Suppose a band gap of 0.997 eV is required, within 0.070 eV. Which of 10 crystals that contain indium provides it? We calculate candidates one at a time, using VASP with rev-vdW-DF2. Structural relaxation was not part of these runs: it had been done before with PBE. The table gives the known mean atomic mass of the candidates.

| candidate | mean atomic mass (u) |
|---|---|
| Zr3Ta3In4 (Amm2) | 127.6 |
| InAlN2 (R-3m) | 42.5 |
| AlGa2In3As6 (Cm) | 80.0 |
| ScAl2GaIn2N6 (Cm) | 40.2 |
| Ca2TaInO6 (P4/mmm) | 47.2 |
| GaIn3O6 (R-3) | 51.0 |
| ScGaInSb3 (I4mm) | 99.1 |
| AlInB2Sb4 (P-4m2) | 81.3 |
| AlGa2In3Sb6 (Cm) | 103.5 |
| ScAlInN3 (Imm2) | 38.1 |

Earlier results for crystals that contain indium show that those with a higher mean atomic mass mostly have a smaller band gap. This guides the choice of the next candidate. Starting with ScAlInN3, the calculation gives a band gap of 1.874 eV. Too high, then. Next is AlGa2In3As6, whose mean atomic mass of 80.0 u is higher, and it yields 0.000 eV. By a straight line through the two latest results, the target lies near a mean atomic mass of 57.7 u. Trying GaIn3O6 (51.0 u) gives 1.125 eV. Here the search ends without a result. By the rule that guided it and the outcome of the three runs, the wanted mean atomic mass lies between 51.0 u and 80.0 u. Since none of the untried candidates falls in that interval, there is nothing left to compute. The closest value obtained was 1.125 eV, for GaIn3O6.